We look for a crystal with a maximum zone-centre phonon frequency without LO shift of 282.5 cm⁻¹, within 20.0 cm⁻¹, among 14 crystals of space group Cm. Each candidate is calculated separately with SevenNet-0, using SevenNet.

Each candidate's mean atomic mass, which is already available, is given in the table below.

| candidate | mean atomic mass (u) |
|---|---|
| GeSnSb4Te8 | 121 |
| Zn3CdO4 | 47 |
| Si3Ge3SnC | 54 |
| AlGa2BiO6 | 47 |
| ZnAl4CdO8 | 30 |
| Ga2Se2S | 66 |
| GeSn4Pb7 | 166 |
| Ge6TeSe5 | 80 |
| Y2Sc3InN6 | 43 |
| YSc2InO6 | 39 |
| Y3Sc2InN6 | 46 |
| CaMg2CdTe4 | 89 |
| AlIn3Sb2P2 | 85 |
| LuGaO3 | 59 |

In earlier results for crystals of space group Cm, candidates with a higher mean atomic mass have mostly had a lower maximum zone-centre phonon frequency without LO shift. This is used here to narrow the choice.

1. For AlGa2BiO6, the first candidate, the result is 664.5 cm⁻¹.
2. To bring the value down toward the target, we move to a higher mean atomic mass with GeSnSb4Te8, whose mean atomic mass is 121 u. Its result is 146.1 cm⁻¹.
3. A straight line through the last two results puts the target at a mean atomic mass of about 102 u. Of the crystals left, CaMg2CdTe4 comes nearest (89 u), and it gives 240.6 cm⁻¹.
4. Joining the last two results with a straight line points to a mean atomic mass of about 75 u. Among those still untried, Ge6TeSe5 (80 u) is nearest, and its result is 178.7 cm⁻¹.
5. Against the rule of thumb, Ge6TeSe5 gave a value further from the target. The mean atomic mass alone does not decide the outcome, and the search goes on. To raise the value toward the target, we move to a lower mean atomic mass with Ga2Se2S, whose mean atomic mass is 66 u. Its result is 279.1 cm⁻¹.

That value is close enough to the target of 282.5 cm⁻¹, so this crystal is the one sought.